For Si3Ge3N8 (Pm), the share of Si replaced by Sn giving a volume per atom of 11.7 Å³ within 0.2 Å³ is located with PBE calculations in VASP. The settings available for runs are limited to 0, 33.3, 66.7 and 100 %.

A first run is made at 66.7 %, giving 13.7 Å³. The value is too high. To find which way to go, a run at 33.3 % is made, giving 12.6 Å³. Linear estimation from the last two runs gives about 6 %. The run is made at 0 %, the closest available, with the result 11.6 Å³. With this, 11.7 Å³ is matched within the tolerance after three runs, and the search is closed.